Target: a minimum direct gap of 2.701 eV for MgAl2C2 (P-3m1), within 0.010 eV. Setting: biaxial strain in the (11-20) plane. Method: PBEsol in SIESTA 5.4.2. Runs can be done only at -2.4, -1.6, -0.8 and 0 %, and at no other settings.

At 0 %, the first result is 2.917 eV. Run one used an extreme setting, and its value was too high. That leaves settings on one side only, and −1.6 % comes next, giving 2.779 eV. The last two runs, joined by a straight line, suggest about −2.50 %. At −2.4 %, the nearest setting on offer, the result is 2.699 eV. That is within tolerance of the target, so the search stops here after three runs.